### Pressure as a handle on the volume per atom of Na (bcc)

The task is to find the pressure that brings the volume per atom of Na (bcc) to 25.386 Å³, within 0.600 Å³, using PW91 in SIESTA. Our options for the calculation are 0, 2, 4 and 6 GPa. Any answer has to be one of these.

Starting with 0 GPa, the result is 36.553 Å³. We are too high at this point. The physics helps here: pressure lowers the volume per atom. So we move to 2 GPa, and that gives 30.714 Å³. If the change were linear, the target would be at about 3.8 GPa. Nearest to that is 4 GPa, and the run there gives 27.430 Å³. Drawing a straight line through these two points, the target falls at roughly 5.2 GPa. We go to 6 GPa, the closest setting we can use, and get 25.230 Å³. That is within the tolerance, so we stop.